Using the unnamed code at the PBE level, we search for the share of Si replaced by P at which the lattice parameter a of Si (diamond) equals 5.463 Å within 0.001 Å. In the present work, only the settings 0, 1.85, 3.12 and 6.25 % were accessible to calculation.

The search starts at 6.25 % and returns 5.446 Å.
A result that is too low at the outermost setting leaves only one direction open. The subsequent run therefore used 3.12 %, for which the value was 5.455 Å.
A linear estimate based on the last two runs places the target near 0.3 %. The closest available setting is 0 %, which yields 5.470 Å.
A linear estimate from the last two runs gives about 1.5 %. The nearest setting that can be used is 1.85 %, yielding 5.463 Å.
The value thus meets the target of 5.463 Å within the stated tolerance, and the search ends here after four runs.